**Selecting a crystal with a target maximum zone-centre phonon frequency without LO shift from crystals of space group P6_3/mmc**

From 10 crystals of space group P6_3/mmc, a crystal with a maximum zone-centre phonon frequency without LO shift of 440.0 cm⁻¹, within 30.0 cm⁻¹, was sought. Each candidate was calculated individually with GFN1-xTB in tblite 0.8.0.

For each candidate, the mean nearest-neighbour distance was already available from earlier calculations and is listed here.

```
candidate	mean nearest-neighbour distance (Å)
Rh	2.715
BN	1.446
SiC	1.834
Ti4MoN3	2.189
WSe2	2.520
Sn	2.813
WS2	2.417
Pd	2.800
Ru	2.703
BP	1.863
```

For crystals of space group P6_3/mmc, previous results indicated that a larger mean nearest-neighbour distance was mostly accompanied by a lower maximum zone-centre phonon frequency without LO shift. This trend was used to choose the next candidate.

1. A first calculation for BP yielded a maximum zone-centre phonon frequency without LO shift of 918.1 cm⁻¹.
2. The result was too high, so a crystal with a larger mean nearest-neighbour distance was chosen next: WS2, with a mean nearest-neighbour distance of 2.417 Å. It gave 449.7 cm⁻¹.

With this result, the crystal that was looked for had been found.